**Locating the biaxial strain in the (001) plane at which CsRbCl2 (P4/mmm) attains a given static permittivity**

The task is to find the biaxial strain in the (001) plane that brings the static permittivity of CsRbCl2 (P4/mmm) to 9.9 within 0.1. To this end, calculations were performed with PBE in VASP. Runs are possible at -1, 0, +1 and +2 % and at no other settings.

The initial run was made at +2 % and produced 12.0.

The first run used the setting at one end of the range, and its value came out too high. That leaves only the settings on one side, so +1 % is tried next. It gives 10.8.

A straight line through the last two runs reaches the target at about +0.2 %. The nearest available setting is 0 %, which gave 9.9.

This lies within the tolerance of the target, and the search is concluded after three runs.